We look among 14 crystals of space group R3m that contain arsenic for one whose density equals 4.900 g/cm³ to within 0.050 g/cm³. Each candidate in turn receives a PBE+D3 calculation in CP2K 2026.2.

Each candidate comes with a known mean atomic mass, listed here.

| candidate | mean atomic mass (u) |
|---|---|
| In2SbAs | 107 |
| AlGaAsP | 51 |
| GaAlAs2 | 62 |
| Al2AsP | 40 |
| Al5In2As5P2 | 57 |
| Al2In3SbAs4 | 82 |
| Al3GaSb2As2 | 68 |
| AlGa6As4N3 | 56 |
| AlInSbAs | 85 |
| CdSnAsP | 84 |
| AlCuAsI | 73 |
| Al3GaAs2N2 | 41 |
| AlGaSbAs | 73 |
| AlCuAsBr | 61 |

Earlier results for crystals of space group R3m that contain arsenic show that those with a higher mean atomic mass mostly have a higher density. This guides the choice of candidates.

We begin with AlGaSbAs, which gives 4.570 g/cm³.

This result is too low, so we turn to a crystal with a higher mean atomic mass: Al2In3SbAs4, whose mean atomic mass is 82 u. It gives 4.874 g/cm³.

The result meets the target of 4.900 g/cm³, so this crystal is the one sought.